Which of 15 point defects in crystals that contain aluminium has a maximum gap near the Fermi level of 4.147 eV, within 0.100 eV? The maximum gap near the Fermi level is calculated for one candidate at a time with r2SCAN in the unnamed plane-wave code. The table below summarises the change in volume per atom for each candidate, taken from earlier calculations.

| candidate | crystal structure | defect | change in volume (%) |
|---|---|---|---|
| Al3Ga2Sb5 | C2 | Si-doped, cell of 30 atoms | 0.62 |
| Al4CO4 | Cmc2_1 | 12.5% S | 5.35 |
| Al4SbAs2P | P-42m | Se-doped, cell of 64 atoms | 0.28 |
| Al2Ga2SnO8 | C2/m | 2.5% Cl | 2.90 |
| Al2PN | R3m | Ga-doped, cell of 52 atoms | 0.05 |
| Al3GaO6 | Cm | Si-doped, cell of 40 atoms | 1.37 |
| AlHO2 | Pa-3 | F-doped, cell of 32 atoms | 7.13 |
| AlIn3S6 | R3 | Sn-doped, cell of 40 atoms | 2.46 |
| Al2O3 | R3m | Pb-doped, cell of 35 atoms | 4.34 |
| AlGa2AsP2 | P3m1 | Se-doped, cell of 24 atoms | 0.81 |
| MgAl2O4 | spinel | 12.5% Se | 11.96 |
| ScAlInN3 | P-3m1 | Ti-doped, cell of 48 atoms | -0.62 |
| AlAgTe2 | I-42d | In-doped, cell of 40 atoms | 1.03 |
| Zn3Al2Se6 | R3 | Sc-doped, cell of 44 atoms | 0.66 |
| AlCuSe2 | I-42d | Zn-doped, cell of 40 atoms | 1.68 |

For point defects in crystals that contain aluminium, earlier results suggest that the change in volume per atom and the maximum gap near the Fermi level mostly rise together. Candidates with a larger change in volume per atom are therefore expected to have a larger maximum gap near the Fermi level.

1. The first run is for Se-doped Al4SbAs2P and gives 0.982 eV.
2. The value is too low, so the search turns to a larger change in volume per atom: F-doped AlHO2, at 7.13 %, gives 4.123 eV.

The deviation is within the tolerance. The crystal sought has therefore been found after two runs.